Here it is shown how one of 14 crystals of three elements can be found with a mean nearest-neighbour distance within 0.0200 Å of 2.4283 Å. Each calculation is made with PBE+D3(BJ) in VASP and covers a single candidate.

For all candidates, the mean atomic mass is known in advance. It is given in the table below.

```
candidate  structure  mean atomic mass (u)
ZrGeTe4       Cmc2_1                 112.4
Pt2SnTe6       P-3m1                 141.6
VSeS           P-3m1                  54.0
BaGeAs2         P3m1                  90.0
In2TeSe          R3m                 109.1
VBiC2            R3m                  71.0
W4Te3Se5          Cm                 126.1
HfIN            R-3m                 106.5
ZnGa2S4        P-42m                  47.6
LiMo3S6        P-3m1                  48.7
LiAlI4         P-4m2                  90.3
Bi2AsSe3        P3m1                 121.6
WMo3Se8           Pm                  92.0
TaSnSe4        P-3m1                 102.6
```

In earlier results for crystals of three elements, crystals with a higher mean atomic mass mostly showed a larger mean nearest-neighbour distance. Candidates are therefore picked with this trend in mind. A value of 2.5849 Å is obtained for W4Te3Se5, the first candidate. The value is too high. The next candidate is therefore HfIN, whose mean atomic mass of 106.5 u is lower, and 2.4414 Å is found for it. With this crystal the target is reached, so no further candidates need to be calculated.